Calculations with PBEsol, run in VASP, are used to find the pressure that brings the lattice parameter c of Al8Sb3As4N (P3m1) to 26.53 Å, allowing 0.01 Å either way. The calculations can only be run at a fixed set of settings, however: 0, 0.5, 1 and 1.5 GPa.

The opening run is made at 0 GPa and returns 26.65 Å. At this point the value is too high. It is well established that pressure usually shortens the lattice parameters, so 1 GPa is the sensible next step. It gives 26.54 Å. That lies within the tolerance, and no further runs are needed.